Biaxial strain in the (0001) plane required for a target birefringence in MgZnO2 (R3m)

At which biaxial strain in the (0001) plane does the birefringence of MgZnO2 (R3m) come to -0.0479, within 0.0010? Calculations with r2SCAN+D3(BJ)-ATM in the unnamed plane-wave code answer this. Runs are possible at -1.2, 0, +1.2 and +2.4 % and at no other setting.

A first run at 0 % gives -0.0307. The value is too high, and a single run does not indicate the direction. A second run at +1.2 % therefore follows, and it gives -0.0392. A linear estimate from the last two runs puts the target at about +2.4 %. We run the nearest available setting, +2.4 %, and get -0.0476. This is within the tolerance, so the search ends here after three runs.